The target was an effective hole mass of 1.50 mₑ, within 0.09 mₑ, among 11 crystals that contain potassium. Each candidate was calculated separately with PBEsol in VASP. The minimum direct gap of each candidate was known from earlier calculations and is listed in the table below.

```
candidate  structure  minimum direct gap (eV)
KScSiO4         P6_3                     4.35
CsKPb2I6      P4/mmm                     1.20
KScSn2O6        Amm2                     2.04
K2BrClO6          Cm                     3.78
KTeCN           Pbcm                     2.70
KSn2BiO6        Amm2                     2.15
KLaSe2          R-3m                     2.50
KTlI2          P-3m1                     2.79
KLaC2O6           Cm                     4.21
KLaNbBiO6      F-43m                     0.62
KLaHf2O6        Amm2                     3.71
```

In earlier results for crystals that contain potassium, those with a larger minimum direct gap had mostly shown a larger effective hole mass. The candidates were selected on this basis. First, KLaNbBiO6 was calculated, giving 0.34 mₑ. Since the value was below the target, the search moved to a larger minimum direct gap with KSn2BiO6, at 2.15 eV, which gave 1.54 mₑ. This was the crystal that had been looked for, and the search ended.